Here I look among 11 crystals that contain lutetium for one with a Fermi velocity of 5.4 ×10⁵ m/s within 0.3 ×10⁵ m/s, calculating each candidate in turn with PBE in the unnamed plane-wave code. From earlier calculations, the candidates have the following mean nearest-neighbour distances.

| candidate | structure | mean nearest-neighbour distance (Å) |
|---|---|---|
| GdLuIn2 | Heusler | 3.25 |
| LuGa3 | Cu3Au type | 2.98 |
| LuHg | CsCl type | 3.16 |
| LuAg2 | I4/mmm | 3.01 |
| LuIn3 | Cu3Au type | 3.26 |
| LuYIn2 | Heusler | 3.23 |
| SmLuIn2 | Heusler | 3.29 |
| TmLuIn2 | Heusler | 3.25 |
| LuHf | WC type | 3.25 |
| LuMg3 | Cu3Au type | 3.26 |
| ErLu | WC type | 3.50 |

I choose using a trend from earlier results for crystals that contain lutetium: where the mean nearest-neighbour distance is larger, the Fermi velocity is mostly lower.

I start with ErLu, whose Fermi velocity comes out as 0.9 ×10⁵ m/s. Since that falls short, I pick GdLuIn2, with the smaller mean nearest-neighbour distance of 3.25 Å. Its result is 4.2 ×10⁵ m/s. I draw a straight line through the last two results. It meets the target at a mean nearest-neighbour distance near 3.16 Å, so I take LuHg, with 3.16 Å, and get 5.2 ×10⁵ m/s. This is the crystal I was looking for, found after three runs.